The Fermi velocity of crystals of space group R3m: a screening for a specified value

From a set of 12 crystals of space group R3m, a crystal with a Fermi velocity of 7.6 ×10⁵ m/s, within 0.2 ×10⁵ m/s, is to be found. For this, LDA (VWN) calculations in FLEUR are carried out on one candidate after another. Structural relaxation had been performed separately, with r2SCAN, before the values reported here were computed. Values of mean atomic mass, already available for each candidate, are as follows.

```
candidate,mean atomic mass (u)
TaMoCN,75.73
ZrTiC,50.37
TiCuO2,35.85
ZrTiSi,55.73
TiMoCN,42.46
ZrTiGe,70.57
ZrTaCN,74.55
HfTaCN,96.36
V2GeC,46.63
LiTiO2,21.70
TiWCN,64.43
TaNbCN,74.97
```

Earlier results for crystals of space group R3m show that those with a higher mean atomic mass mostly have a higher Fermi velocity. This guides the choice of candidates.

The first crystal taken up is LiTiO2, and its Fermi velocity is found to be 3.9 ×10⁵ m/s. Because the result lies below the target, the choice falls on a crystal with a higher mean atomic mass, namely ZrTiSi (55.73 u). The calculated value is 2.3 ×10⁵ m/s. The result for ZrTiSi moved away from the target, contrary to the rule of thumb, which shows that the mean atomic mass is not the only factor. The search continues. Since the value falls short of the target, the next candidate should have a higher mean atomic mass. The calculation for HfTaCN, whose mean atomic mass is 96.36 u, gives 7.6 ×10⁵ m/s. This satisfies the tolerance, so the crystal is the one sought. The search required three runs in total.